This search determines the biaxial strain in the (001) plane that brings the mean nearest-neighbour distance of Cd2Pb3Se5 (C2/m) to 2.862 Å (tolerance 0.001 Å). Each run is a MACE-MPA-0 calculation in MACE 0.3.16. Runs are available only at -2, -1, 0, +1 and +2 %.

The first run, at −1 %, gives 2.868 Å. The last result is too high. Given that stretching a crystal usually moves its atoms apart, the search continues with −2 %. The result there is 2.862 Å. The value falls inside the tolerance, and the search ends here.